Which of 14 crystals that contain tellurium has a shear modulus of 12 GPa, within 1 GPa, is examined here with PET-OMAD-S in UPET, the shear modulus being calculated for one candidate at a time. The volume per atom of each candidate, known from earlier calculations, is listed in the following table.

```
candidate,structure,volume per atom (Å³)
SnPb3Te4,Pm-3m,32.876
Zn4TeSeS2,Pm,22.104
Cd8Te6SeS,Pmm2,32.106
ZnAl2Te4,P-42m,29.731
Mg4TeS3,Pm-3m,19.702
GeTe,NiAs type,26.155
AlAgSiTe2Se2,C2,26.749
MgCd2Te2S,I-4m2,30.477
ZnCuAgSnTe4,Ama2,29.677
AgTe2Se,I4/mmm,24.997
Mg2Hg2Te2SeS,Pmm2,29.517
BeCd2TeSe2,P3m1,26.041
Pd4TeSe7,R3,19.944
Zn3Cd2Te3Se2,R3m,28.098
```

For crystals that contain tellurium, it is known from earlier results that the shear modulus is mostly lower where the volume per atom is larger. This relation served as a guide in the search.

For Pd4TeSe7, the first crystal calculated, the shear modulus comes out as 21 GPa. The result lies above the target. Accordingly, AgTe2Se, whose volume per atom of 24.997 Å³ is larger, is calculated next and gives 22 GPa. The result for AgTe2Se moved away from the target, contrary to the rule of thumb, so the volume per atom alone does not decide the outcome. The search is nevertheless continued. To lower the result, a crystal with a larger volume per atom is selected: MgCd2Te2S (30.477 Å³). Its calculation yields 13 GPa. This crystal meets the target within the tolerance and is thus the one being looked for.